Candidates: 10 crystals that contain oxygen. Wanted: a shortest interatomic distance of 2.80 Å, tolerance 0.02 Å. The shortest interatomic distance is computed candidate by candidate with PBEsol in the unnamed code. Candidates and their known mean atomic mass:

\begin{tabular}{lrr}
\hline
candidate & structure & mean atomic mass (u) \\
\hline
Tl2O & antifluorite & 141.59 \\
TiO2 & C2/m & 26.62 \\
Bi2SO2 & Pnnm & 96.40 \\
MgO & wurtzite & 20.15 \\
Mg3PbO & Pm-3m & 59.22 \\
NaRhS2O8 & C2/m & 26.50 \\
HfO2 & P2\_1/c & 70.16 \\
YZnPO & R-3m & 50.31 \\
MgO & P6\_3/mmc & 20.15 \\
SrZrO3 & Imma & 45.37 \\
\hline
\end{tabular}

Among crystals that contain oxygen, a higher mean atomic mass mostly goes with a larger shortest interatomic distance. This is known from earlier results. The search uses it to pick candidates. The search starts with NaRhS2O8, which gives 1.45 Å. Too low. So the next pick has a higher mean atomic mass. Tl2O, with 141.59 u, gives 2.79 Å. This is the crystal that was looked for. The search ends here.